Among 11 crystals that contain oxygen, we looked for a crystal with a maximum zone-centre phonon frequency without LO shift of 491.35 cm⁻¹, within 20.00 cm⁻¹. Each candidate was calculated separately with HSE06 in the unnamed code.

We started from the volume per atom of the candidates, which earlier calculations had already provided, as given below.

\begin{tabular}{lr}
\hline
candidate & volume per atom (Å³) \\
\hline
BaSnO3 (cubic perovskite) & 14.002 \\
WO3 (ReO3 type) & 13.529 \\
Ca2ScBiO6 (R-3) & 13.088 \\
KNbO3 (P4mm) & 12.967 \\
Sr6SiGeO2 (P4/mmm) & 25.592 \\
Ba2ScTaO6 (Fm-3m) & 13.890 \\
MgSc3O (Pm-3m) & 17.931 \\
TaAl2N3O (Immm) & 11.924 \\
Ti3SbO2 (P-3m1) & 12.638 \\
ScSiO (R-3m) & 14.595 \\
LuScTa2O8 (I-4m2) & 13.609 \\
\hline
\end{tabular}

Among crystals that contain oxygen, earlier results indicated that the maximum zone-centre phonon frequency without LO shift was mostly lower where the volume per atom was larger. The search was guided by this.

1. The search began with Ca2ScBiO6. Its maximum zone-centre phonon frequency without LO shift was calculated as 713.96 cm⁻¹.
2. That was too high, so a crystal with a larger volume per atom came next: MgSc3O, whose volume per atom was 17.931 Å³. It gave 407.56 cm⁻¹.
3. That was too low, so a crystal with a smaller volume per atom came next: ScSiO, whose volume per atom was 14.595 Å³. It gave 501.04 cm⁻¹.

This crystal met the requirement, and no further candidates were checked.